Maximum atomic spin moment of LaCo2As2 (I4/mmm) as a function of biaxial strain in the (001) plane

Search over biaxial strain in the (001) plane for LaCo2As2 (I4/mmm). Goal: maximum atomic spin moment = 0.620 μB within 0.006 μB. Runs: LDA, FLEUR. Input structures: relaxed with PBEsol. Runs are available only at -1.5, 0, +1.5 and +3 %.

The first calculation, at 0 %, gives 0.700 μB.

Value too high. Probe at +3 % to find the direction: 0.735 μB.

The last step went the wrong way, so the next run is at −1.5 %. It gives 0.619 μB.

This is within the tolerance around the target of 0.620 μB, so the search ends here after three runs.